Which of 11 chlorine-doped crystals has a change in volume per atom of -0.954 %, within 0.200 %? The change in volume per atom is calculated for one candidate at a time with r2SCAN in VASP. The distance to the site's neighbours of each candidate is known from earlier calculations and is listed in the following table.

```
candidate  crystal structure                      defect  mean distance to neighbours (Å)
ZrO2                I4_1/amd  Cl-doped, cell of 30 atoms                             2.54
Cd4Te3Se                Pmm2  Cl-doped, cell of 32 atoms                             2.86
NbN                NiAs type  Cl-doped, cell of 36 atoms                             2.43
W2C                    P-31m  Cl-doped, cell of 27 atoms                             2.36
LaCuSO                P4/nmm  Cl-doped, cell of 32 atoms                             3.22
MgZn5O6                 C222  Cl-doped, cell of 24 atoms                             2.38
BaBrF                 P4/nmm  Cl-doped, cell of 24 atoms                             3.38
Sc2SeO2               I4/mmm  Cl-doped, cell of 25 atoms                             3.34
Mn6Ni16P7              Fm-3m  Cl-doped, cell of 29 atoms                             2.25
Zn3Al2S6                  R3  Cl-doped, cell of 33 atoms                             2.41
GeO2                  rutile  Cl-doped, cell of 24 atoms                             2.28
```

For chlorine-doped crystals, earlier results indicate that the change in volume per atom is mostly smaller when the distance to the site's neighbours is larger. The search makes use of this.

Starting with Cl-doped Sc2SeO2, we obtain a change in volume per atom of -0.002 %.

Since the result is too high, the next candidate should have a larger distance to the site's neighbours. We choose Cl-doped BaBrF, with 3.38 Å, and obtain -0.953 %.

No further crystals need to be examined, since this one meets the target within the tolerance.